# Which of the films with (11-20) faces has the wanted ionisation energy

We search 15 films with (11-20) faces for an ionisation energy of 8.54 eV, within 0.10 eV. Candidates are calculated one by one with HSE06@PBE in GPAW. PBEsol was used for the relaxation that preceded these calculations.

Earlier calculations give the band gap of each candidate:

| candidate | crystal structure | film | band gap (eV) |
|---|---|---|---|
| K3Ag2Bi5S10(11-20) | – | 10 Å, Ag at the surface | 1.4 |
| Al3Ga5In2N10(11-20) | – | 8 Å, In at the surface | 2.5 |
| NaYSO(11-20) | P3m1 | 4.2 Å | 3.8 |
| SrCaF4(11-20) | R-3m | 7.9 Å | 7.6 |
| GaAlN2(11-20) | R3m | 4.7 Å | 2.6 |
| MgCd2S3(11-20) | P3m1 | 4.1 Å | 3.5 |
| KBrF6(11-20) | R-3 | 7.6 Å | 5.2 |
| SnC(11-20) | wurtzite | 3.5 Å, H-capped | 4.6 |
| NaSnN(11-20) | P6_3mc | 8.3 Å | 1.2 |
| Al3SbAs2(11-20) | P3m1 | 6.2 Å | 0.7 |
| InAgO2(11-20) | R-3m | 9.9 Å | 1.6 |
| CaPbTeSe(11-20) | – | 9 Å, Se at the surface | 2.1 |
| CaSb2O6(11-20) | P-31m | 10.5 Å | 3.6 |
| NaBiSeS(11-20) | R3m | 4.1 Å | 2.9 |
| LiInAsCl(11-20) | R3m | 8.4 Å | 2.3 |

In films with (11-20) faces, a larger band gap tends to come with a higher ionisation energy. Earlier results show this, and it steers the next pick. First comes NaBiSeS(11-20), with a result of 5.37 eV. That is too low. So we take a crystal with a larger band gap: SrCaF4(11-20), at 7.6 eV. It gives 8.46 eV. The target was 8.54 eV, and this crystal meets it. We stop after two runs.